The task is to find which of 8 films with (100) faces has an ionisation energy of 4.4 eV, give or take 0.1 eV. Each candidate is calculated in turn with HISS, using the unnamed plane-wave code. The crystal structures used here had been relaxed beforehand with a different method, r2SCAN.

Here is the band gap for each candidate, as found in earlier calculations.

```
candidate,crystal structure,film,band gap (eV)
MgNb2S4(100),Pnnm,5.7 Å,0.80
FeAsSe(100),P2_1/c,10.7 Å,1.38
Ag2S3(100),Fdd2,9.0 Å,2.04
Mg4NiO5(100),C2/m,8.6 Å,0.87
RhP2(100),P2_1/c,10.6 Å,0.40
BaSrCa2Sb2O(100),I4mm,9.6 Å,0.70
CaPdBN(100),P4/nmm,13.1 Å,0.38
V2O5(100),Pmmn,8.8 Å,3.81
```

Earlier results for films with (100) faces show that those with a larger band gap mostly have a higher ionisation energy as well. This trend guides the choice among the candidates. The calculation for V2O5(100), the first candidate, gives 9.0 eV. The last result lies above the target, which calls for a smaller band gap. The candidate Mg4NiO5(100), at 0.87 eV, yields 4.4 eV. With this, the target of 4.4 eV is met within the tolerance, and the search among the crystals is over.